The task: among 9 crystals of space group P3m1, find a crystal with a minimum optical phonon frequency of 114.8 cm⁻¹, within 2.0 cm⁻¹. UPET with PET-OMat-S calculates one candidate after another.

For each candidate, the bulk modulus is already known from earlier calculations:

| candidate | bulk modulus (GPa) |
|---|---|
| Zn3Hg5SeS7 | 52 |
| Ga3P2N | 87 |
| GaIn2As3 | 52 |
| Al5Ga5C6N2 | 145 |
| HfTaAlN3 | 259 |
| Hg3SeS2 | 46 |
| AlGaIn4N6 | 134 |
| Zr3Al2W3C4 | 183 |
| CdCu2HgS4 | 62 |

Earlier results for crystals of space group P3m1 guide the search. In these crystals, the minimum optical phonon frequency is mostly higher when the bulk modulus is higher. We begin with CdCu2HgS4 and obtain 25.6 cm⁻¹. This is too low, so the next candidate has a higher bulk modulus: Zr3Al2W3C4, with 183 GPa. It gives 52.6 cm⁻¹. Too low, so we pick a crystal with a higher bulk modulus, namely HfTaAlN3 at 259 GPa. It yields 115.1 cm⁻¹. With this result, the search has found the crystal it needs.